Strain along [111] under uniaxial stress as a control on the volume per atom of SrO (rock salt)

The aim here is to find the strain along [111] under uniaxial stress at which SrO (rock salt) attains a volume per atom of 16.85 Å³, to within 0.01 Å³. The volume per atom is computed with PBEsol in VASP. Calculations are available only at the following settings: -2.4, -1.6, -0.8 and 0 %.

The first run, at 0 %, gives 16.92 Å³.

The current value is too high, and the physics offers a clear guide here: stretching a crystal usually gives it more volume. Following this, the search turns to -1.6 %, where the value is 16.79 Å³.

The last two runs, joined by a straight line, point to roughly -0.86 %. At -0.8 %, the closest setting available, the value is 16.85 Å³.

With the result now inside the tolerance, the search ends. It required three runs in all.